Elastic constant C12 among crystals that contain barium

In this part we want to find which of 14 crystals that contain barium has an elastic constant C12 of 112.71 GPa, within 4.00 GPa. The elastic constant C12 is calculated for one candidate at a time with PET-MAD-S 1.6 in UPET. We start from the mean nearest-neighbour distances of the candidates, which were calculated before:

| candidate | structure | mean nearest-neighbour distance (Å) |
|---|---|---|
| BaMoGeO6 | P312 | 1.9906 |
| BaSi2 | P4_332 | 2.7578 |
| BaAg4SbP | R3m | 2.8004 |
| BaCa2F6 | P-3m1 | 2.3641 |
| BaSnO3 | cubic perovskite | 2.2363 |
| Ba2YTaO6 | Fm-3m | 2.2176 |
| BaCuF3 | cubic perovskite | 2.2830 |
| Ba3PdO4 | I4/mmm | 2.3072 |
| BaLiH3 | cubic perovskite | 2.1594 |
| BaLi4P2 | I4_1/amd | 2.5185 |
| BaNbO3 | cubic perovskite | 2.2210 |
| BaPb2As2 | P-3m1 | 2.9625 |
| Ba3NiO4 | I4/mmm | 2.2122 |
| BaHF | half-Heusler | 2.6949 |

For crystals that contain barium, a larger mean nearest-neighbour distance usually goes along with a lower elastic constant C12, based on earlier results. This helped us choose the next candidate. We started with BaLiH3, which gives 12.08 GPa. This is lower than we want, so we went to BaMoGeO6, whose mean nearest-neighbour distance of 1.9906 Å is smaller. We get 113.74 GPa. This crystal fits the target of 112.71 GPa, and the search ends after two runs.